At what strain along [100] under uniaxial stress does ScNbO4 (Cmmm) reach a band gap of 2.078 eV, to within 0.006 eV? Calculations with PBE in CP2K can settle this. You can't pick an arbitrary value here. Runs are possible only at -0.75, 0, +0.75 and +1.5 %.

The run at 0 % is the starting point, and it yields 2.125 eV.
Too high, but a single run doesn't show the trend. A second run at +0.75 % gives 2.094 eV.
That step went the right way but not far enough, so the next run is further on, at +1.5 %. It gives 2.063 eV.
No setting hits the target. The neighbouring settings +0.75 % and +1.5 % give results on either side of 2.078 eV, but neither is within the tolerance. The closer one is +1.5 %, with 2.063 eV. A straight line between the two results reaches 2.078 eV at about +1.14 %.